**Finding the right pressure for the lattice parameter b of Cs2Ge2Br3Cl3 (Cm)**

You wanted to know what pressure brings the lattice parameter b of Cs2Ge2Br3Cl3 (Cm) to 7.43 Å, give or take 0.01 Å. I ran PBEsol calculations in Quantum ESPRESSO to find out. I should mention that I'm limited to 0, 0.5, 1 and 2 GPa, and runs at any other setting aren't possible.

I started at 0 GPa, which gave 7.64 Å. Because pressure usually shortens the lattice parameters, a value that is too high tells you which side of the range to search. I therefore went to 1 GPa and got 7.52 Å. A straight line through the last two runs reaches the target at about 1.75 GPa. The nearest available setting is 2 GPa, which gave 7.42 Å. That falls within the tolerance, so no further runs were needed.